Among 13 crystals that contain selenium, I searched for one with a minimum direct gap of 0.5 eV, within 0.1 eV. The calculations used PBEsol in FLEUR, one candidate per run. The crystal structures had been relaxed beforehand with r2SCAN, a different method from the one used here. This table lists the known mean atomic mass of every candidate.

| candidate | mean atomic mass (u) |
|---|---|
| Sn2SeS3 (R-3m) | 69 |
| InSe (Pnnm) | 97 |
| MgCdSeS (Pmm2) | 62 |
| ZnAlGaSe4 (I-4) | 68 |
| ZnCdSeS (Pmm2) | 72 |
| Zn2BeSe2S (P3m1) | 55 |
| Al4SeC2S (I-4) | 30 |
| La2Se2S (P-3m1) | 94 |
| Ba2CdSe2F2 (P-4m2) | 83 |
| MgSe (P4_2/mnm) | 52 |
| Pb2SeS (P4/mmm) | 131 |
| Zn3Cd2Te4Se (R3m) | 101 |
| TaCu3Se4 (P-43m) | 86 |

Earlier results for crystals that contain selenium show that those with a higher mean atomic mass mostly have a smaller minimum direct gap. I used that to choose among the candidates.

I started with Sn2SeS3, which gives 0.7 eV.

That is too high. So the next candidate has a higher mean atomic mass: ZnCdSeS, at 72 u. It gives 0.8 eV.

With ZnCdSeS, the rule of thumb failed. Other factors besides mean atomic mass matter here. We are above the target and move to a higher mean atomic mass: Ba2CdSe2F2, at 83 u, yields 1.8 eV.

The rule of thumb doesn't hold for Ba2CdSe2F2. Its result moved away from the target, so mean atomic mass is not the whole story. Since the value is too high, we choose Pb2SeS, whose mean atomic mass is higher at 131 u. Its result is 0.2 eV.

Too low, so I picked InSe, whose mean atomic mass is lower at 97 u. Its result is 1.2 eV.

The value is too high. Next came Zn3Cd2Te4Se, with a higher mean atomic mass of 101 u. That gives 0.5 eV.

That matches the target of 0.5 eV. The search ends with this crystal, after six runs.